Which of 14 crystals that contain oxygen has a minimum direct gap of 2.394 eV, within 0.100 eV? To answer this, the minimum direct gap was calculated for one candidate at a time with RPBE+D3 in VASP 6.6.1.

Listed below is the volume per atom for each candidate, as known from earlier calculations.

| candidate | structure | volume per atom (Å³) |
|---|---|---|
| BiIO | P4/nmm | 25.64 |
| SiO2 | rutile | 8.00 |
| BiBrO | P4/nmm | 21.91 |
| SnO2 | C222_1 | 22.31 |
| MgZn2O3 | I-4m2 | 12.41 |
| Mg3ZnO4 | Pm-3m | 9.75 |
| Mg3ZnO4 | Cmmm | 9.74 |
| SnO2 | P3_221 | 17.39 |
| LaAlO3 | cubic perovskite | 11.06 |
| BiClO | P4/nmm | 19.61 |
| Mg3ZnO4 | P4/mmm | 9.75 |
| In2O3 | R3m | 14.11 |
| In2O3 | R-3 | 14.07 |
| SnO2 | P6_222 | 23.33 |

For crystals that contain oxygen, earlier results indicate that the minimum direct gap is mostly smaller where the volume per atom is larger. This relation was used to choose candidates. To begin, SiO2 is taken, giving a minimum direct gap of 5.164 eV. The value lies above the target. The search therefore moves to BiBrO, whose volume per atom of 21.91 Å³ is larger, and obtains 2.348 eV. Because this result lies within the tolerance, this crystal is the one sought, identified after two runs.